Using PBEsol in the unnamed code, we look for the biaxial strain in the (0001) plane that brings the density of ScAuGe (P6_3mc) to 9.89 g/cm³, within 0.02 g/cm³. We're limited here, because the only settings available for a run are -4.5, -3, -1.5 and 0 %.

We start at 0 %, which gives 9.57 g/cm³. The value so far is too low, and since stretching a crystal usually lowers its density, the next setting to try is −3 %, which gives 9.90 g/cm³. That is close enough, and with two runs made the search is finished. Interpolated between the runs, the setting for exactly 9.89 g/cm³ would be about −2.91 %.